Which of 13 phosphorus-doped crystals has a substitution energy of 5.22 eV, within 0.30 eV? To find out, the substitution energy is calculated with r2SCAN+D3(BJ)-ATM in the unnamed code, one candidate at a time.

Each candidate's change in volume per atom has been calculated before. The values are as follows.

| candidate | crystal structure | defect | change in volume (%) |
|---|---|---|---|
| BiVO4 | I4_1/amd | P-doped, cell of 36 atoms | 5.2 |
| Mg2ZnCdO4 | P4/mmm | P-doped, cell of 32 atoms | 4.7 |
| WSeS | P3m1 | P-doped, cell of 48 atoms | -0.4 |
| GeO2 | Pbcn | P-doped, cell of 24 atoms | 10.9 |
| Mg3Cd3Se5S | P3m1 | P-doped, cell of 48 atoms | -0.6 |
| Bi2TeI | R-3m | P-doped, cell of 32 atoms | -2.8 |
| AlAgO2 | Pna2_1 | P-doped, cell of 32 atoms | 3.5 |
| NbSiC2 | P6_3mc | P-doped, cell of 32 atoms | 2.3 |
| LiTaO3 | R3c | P-doped, cell of 40 atoms | 4.1 |
| HgSe | R3m | P-doped, −1.2% biaxial strain in the (111) plane, cell of 32 atoms | -0.8 |
| MoSeS | R3m | P-doped, −3% biaxial strain in the (0001) plane, cell of 36 atoms | -1.6 |
| Hf4InN3 | P6_3/mmc | P-doped, cell of 48 atoms | 1.9 |
| Sr3V2O8 | R-3m | P-doped, cell of 52 atoms | 3.7 |

Within phosphorus-doped crystals, earlier results link a larger change in volume per atom to a higher substitution energy in most cases. That link steers the choice.

First up is P-doped Bi2TeI, which gives 1.01 eV. The result is too low. Aiming higher, we pick a candidate with a larger change in volume per atom, namely P-doped NbSiC2 with 2.3 %, and obtain 0.51 eV. Contrary to the rule of thumb, P-doped NbSiC2 lands further from the target, a sign that change in volume per atom alone does not decide the outcome. We go on. Since the result is too low, the search turns to P-doped GeO2, whose change in volume per atom is larger at 10.9 %. Its result is 7.38 eV. Since the result is too high, the search turns to P-doped Mg2ZnCdO4, whose change in volume per atom is smaller at 4.7 %. Its result is 7.19 eV. The result is too high. Aiming lower, we pick a candidate with a smaller change in volume per atom, namely P-doped AlAgO2 with 3.5 %, and obtain 5.07 eV. That is close enough to the target to end the search, after five runs, with this crystal.